## Comparing crystals of space group R-3m against a target effective hole mass

Which of 13 crystals of space group R-3m has an effective hole mass of 0.45 mₑ, within 0.02 mₑ? The effective hole mass is calculated for one candidate at a time, with LDA in SIESTA 5.4.2. Earlier calculations give the band gap for every candidate, as shown in the table.

| candidate | band gap (eV) |
|---|---|
| YAlN2 | 0.49 |
| SrPbSe2 | 1.44 |
| ZnSiN2 | 2.46 |
| HgPb3S4 | 0.46 |
| HfIN | 0.71 |
| CdPb3S4 | 0.47 |
| CaAs2C | 0.46 |
| Al4C3 | 1.27 |
| KYSe2 | 1.71 |
| LiYTe2 | 0.65 |
| LiAu3O2 | 1.01 |
| Mg2AlGa3O8 | 3.59 |
| Mg6As3P | 0.52 |

For crystals of space group R-3m, earlier results suggest that the band gap and the effective hole mass tend to rise together. Candidates with a larger band gap are therefore expected to have a larger effective hole mass. The search begins with Mg2AlGa3O8. Its effective hole mass is 1.42 mₑ. This is too high, so a crystal with a smaller band gap is tried next: HfIN, whose band gap is 0.71 eV. It gives 0.51 mₑ. Next comes Mg6As3P, whose band gap of 0.52 eV is closest to the linear estimate of 0.52 eV. Its result is 0.45 mₑ. This is the crystal that was sought, and no further candidates need to be checked.